To pin down the biaxial strain in the (001) plane at which AlNi6Pd (P4/mmm) had a maximum atomic spin moment of 0.517 μB, within 0.003 μB, a series of PBEsol runs was made in Quantum ESPRESSO 7.5. Only a fixed set of settings was available for the simulations: -1.6, -0.8, 0, +0.8 and +1.6 %.

Starting at 0 %, the calculation returned 0.502 μB. The value was below the target, but one run gave no direction, so the next was made at +0.8 %, giving 0.518 μB. With that, the target of 0.517 μB was met, and the search stopped. The runs, interpolated, placed exactly 0.517 μB near +0.750 %.